Using PBEsol in Quantum ESPRESSO, we calculate the formation energy of 16 crystals that contain titanium one by one until a value of −1.35 eV/atom, within 0.10 eV/atom, is found. Values of the mean nearest-neighbour distance are already available for all candidates from earlier calculations and are summarized in the following table.

\begin{tabular}{lrr}
\hline
candidate & structure & mean nearest-neighbour distance (Å) \\
\hline
Ti3TaSi3Ge & Pm & 2.5742 \\
TiNb4VN6 & Pmm2 & 2.1281 \\
TiTaCo2Si2 & Pmn2\_1 & 2.3670 \\
TiVCrN3 & P-3m1 & 2.0459 \\
Ti2Si3C5 & R3m & 1.9195 \\
Ti3NbO8 & C2/m & 1.9659 \\
Ca2TiSnO6 & Fm-3m & 2.1001 \\
TiNiGe2 & Pmn2\_1 & 2.4419 \\
TiAlAg2 & P4mm & 2.7799 \\
TiMo2B6 & R-3m & 1.9408 \\
HfTiSiSnO8 & I-4m2 & 1.8148 \\
Ti2CO6 & C2 & 1.5636 \\
Ca2TiSnO6 & P4mm & 2.0237 \\
Ti3Ru4Si & Im-3m & 2.6023 \\
Ti3NO2 & P-3m1 & 2.0912 \\
TiAl2 & Cmcm & 2.7199 \\
\hline
\end{tabular}

The choice of the next candidate follows a tendency seen in earlier results for crystals that contain titanium, where a larger mean nearest-neighbour distance mostly goes with a higher formation energy.

The search begins with TiTaCo2Si2. Its formation energy is −0.82 eV/atom. The value exceeds the target, so we turn to a smaller mean nearest-neighbour distance and calculate TiNb4VN6 (2.1281 Å), which yields −1.32 eV/atom. The search thus ends with this crystal, which meets the target within the tolerance.